### Search for a given mean nearest-neighbour distance among crystals that contain gallium

Among 13 crystals that contain gallium, one with a mean nearest-neighbour distance of 2.2102 Å, within 0.0300 Å, was sought. Candidates were calculated one after another with AM05, using VASP. Below, the already known mean atomic mass is listed for every candidate.

| candidate | structure | mean atomic mass (u) |
|---|---|---|
| ScAl2GaN4 | P4/mmm | 28.08 |
| Y2Ga3N5 | R-3m | 45.70 |
| Ga2CdTe4 | I-4 | 108.89 |
| GaCo | CsCl type | 64.33 |
| Ga2CdSe4 | I-4 | 81.11 |
| Ga2NiPt | P4/mmm | 98.30 |
| Ga2In4As3P3 | P3m1 | 76.37 |
| Li4GaIn2Sb | R-3m | 56.11 |
| MgAlGaSe4 | I-4 | 62.41 |
| AgGaS2 | I-42d | 60.43 |
| Ga2GeS | I-42d | 61.03 |
| AlGaO3 | R3c | 28.94 |
| ZnGa2S4 | I-4 | 47.58 |

Among crystals that contain gallium, a higher mean atomic mass had mostly gone with a larger mean nearest-neighbour distance in earlier results. The choice was guided by this. First, Ga2GeS was taken, giving a mean nearest-neighbour distance of 2.4203 Å. Since the value exceeded the target, the next candidate was Y2Ga3N5, with a lower mean atomic mass of 45.70 u. Its result was 2.2184 Å. The crystal therefore met the requirement, and the search stopped here.